At which biaxial strain in the (001) plane does the mean nearest-neighbour distance of HfSn3Se8 (I-42m) reach 2.6274 Å, within 0.0020 Å? Calculations with PBEsol in VASP answer this. The available runs use -1.5, -0.75, 0, +0.75 and +1.5 %, and nothing lies in between.

The search begins at +1.5 %, which gives 2.6609 Å. At this point the value is too high. The next run uses 0 %, because stretching a crystal usually moves its atoms apart, and it gives 2.6389 Å. Drawing a straight line through the last two results, we expect the target at about −0.78 %. The closest setting we can use is −0.75 %, which yields 2.6286 Å. The search ends here, since the result matches 2.6274 Å within the tolerance.